**Search over share of As replaced by P for a target formation energy of GaAlAs2 (Pmn2_1)**

Calculations with MACE-MPA-0+D3(BJ) in MACE 0.3.16 were used to find at which share of As replaced by P the formation energy of GaAlAs2 (Pmn2_1) came to -0.373 eV/atom, within 0.006 eV/atom. The calculations could be set up only at the following settings: 0, 25, 50, 75 and 100 %.

The search began at 50 %, which gave -0.429 eV/atom. The result lay below the target, and a second point was needed to find the direction. At 0 % the value was -0.374 eV/atom. That value was close enough to -0.373 eV/atom, and the search stopped there, having taken two runs.